Strain along [001] under uniaxial stress required for a target maximum zone-centre phonon frequency without LO shift in GeO2 (rutile)

At which strain along [001] under uniaxial stress does the maximum zone-centre phonon frequency without LO shift of GeO2 (rutile) come to 825.4 cm⁻¹, within 0.4 cm⁻¹? Calculations with PBEsol in VASP answer this. Runs are possible at -3.6, -2.4, -1.2 and 0 % and at no other setting.

The search begins at 0 %. The result is 817.3 cm⁻¹.

The starting setting sat at the edge of what is available, and the value it produced is too low. That leaves only settings on one side. Running -2.4 % next gives 822.8 cm⁻¹.

A linear estimate from the last two runs puts the target at about -3.5 %. We run the nearest available setting, -3.6 %, and get 825.6 cm⁻¹.

This is within the tolerance, so the search ends here after three runs.

All of the runs described above appear in the table below, listed in order of execution.

```
strain (%)  max. phonon at Γ, no LO shift (cm⁻¹)
0                                          817.3
-2.4                                       822.8
-3.6                                       825.6
```